Using MACE with MACE-MPA-0, the formation energy is calculated for candidates from 11 crystals of space group R3, one at a time, until one reaches −2.982 eV/atom within 0.100 eV/atom.

The candidates and their mean nearest-neighbour distance, as obtained in earlier calculations, are tabulated below.

```
candidate   mean nearest-neighbour distance (Å)
Zn5CdSe4S2                               2.4388
GdGa3O6                                  1.9879
YGa2BiO6                                 2.0429
Ni3IrSi4                                 2.3733
ZnCo4Ge3                                 2.3749
Co3PtSi4                                 2.3505
InCuSi2O6                                1.8545
Co4SiGe3                                 2.3515
BaTiAlBO6                                1.7269
Zn5CdO6                                  2.0181
BaSrScSbO6                               2.1694
```

Earlier results for crystals of space group R3 show that those with a larger mean nearest-neighbour distance mostly have a higher formation energy, and this guides the choice of candidates. Starting with BaSrScSbO6 gives a formation energy of −2.832 eV/atom. The result lies above the target. The next choice, YGa2BiO6, has a smaller mean nearest-neighbour distance of 2.0429 Å and gives −2.221 eV/atom. Contrary to expectation, YGa2BiO6 takes the value further from the target, which shows that the mean nearest-neighbour distance does not determine everything. The search goes on. Since the result is above the target, InCuSi2O6 is chosen next for its smaller mean nearest-neighbour distance of 1.8545 Å. Its result is −2.067 eV/atom. The result for InCuSi2O6 moved away from the target, against the rule of thumb, so the mean nearest-neighbour distance is evidently not the only factor. The search continues. With the value above the target, a candidate with a smaller mean nearest-neighbour distance is needed, and BaTiAlBO6 (1.7269 Å) gives −2.965 eV/atom. This meets the target of −2.982 eV/atom to within tolerance, and the search among the crystals ends.